Crystals of the Cu3Au type that contain aluminium screened by shear modulus

Here the question is which of 9 crystals of the Cu3Au type that contain aluminium reaches a shear modulus of 62.8 GPa, give or take 2.0 GPa. The shear modulus is computed for one candidate at a time, with PET-OMAD-S in UPET 0.3.1.

Earlier calculations provide the formation energy of all candidates, listed here.

| candidate | formation energy (eV/atom) |
|---|---|
| Al3Cu | −0.03 |
| ScAl3 | −0.47 |
| Al3Ir | −0.46 |
| HfAl3 | −0.37 |
| Al3Ag | 0.03 |
| AlAu3 | −0.21 |
| AlCu3 | −0.19 |
| AlPb3 | 0.17 |
| LiAl3 | −0.08 |

Among crystals of the Cu3Au type that contain aluminium, a higher formation energy has mostly gone with a lower shear modulus in earlier results. This guides which candidate to try next.

1. We start with AlAu3, which gives 9.8 GPa.
2. The value is too low. ScAl3, whose formation energy is lower at −0.47 eV/atom, comes next and gives 62.1 GPa.

With this result inside the tolerance, the search stops here, after two runs.